Screening crystals that contain sulfur for a given mean nearest-neighbour distance

Using r2SCAN in VASP, we calculate the mean nearest-neighbour distance of 9 crystals that contain sulfur one by one until a value of 2.7553 Å, within 0.0200 Å, is found.

The mean atomic mass, known beforehand for all candidates, is given in the table below.

| candidate | structure | mean atomic mass (u) |
|---|---|---|
| RbBS3 | P2_1/c | 38.49 |
| RbKS | P4/nmm | 52.21 |
| Ge6SeS5 | P2/m | 56.25 |
| SrAgHS | P4/nmm | 57.14 |
| MgZn3SeS3 | Pm | 49.45 |
| Mg4Te3S | P-4m2 | 64.01 |
| MgCu2S2 | P-4m2 | 43.10 |
| Sc2GaInS6 | P-6m2 | 46.68 |
| NaInS2 | I-42d | 50.48 |

For crystals that contain sulfur, earlier results indicate that the mean nearest-neighbour distance is mostly larger where the mean atomic mass is higher. This trend guides the search.

As the first candidate, RbKS has a mean nearest-neighbour distance of 3.1729 Å. The value is too high. We therefore turn to RbBS3, whose mean atomic mass is lower at 38.49 u, and obtain 2.2125 Å. Drawing a straight line through the last two points gives a mean atomic mass of about 46.24 u for the target. Sc2GaInS6, with 46.68 u, is the nearest of those left and gives 2.4998 Å. To raise the result, we select NaInS2, with a higher mean atomic mass of 50.48 u. Its value is 2.5450 Å. The search ended without a match. The results so far and the rule that guided the search place the wanted crystal at a mean atomic mass between 50.48 u and 52.21 u, but none of the untried candidates falls in that range. The closest value came from NaInS2, at 2.5450 Å.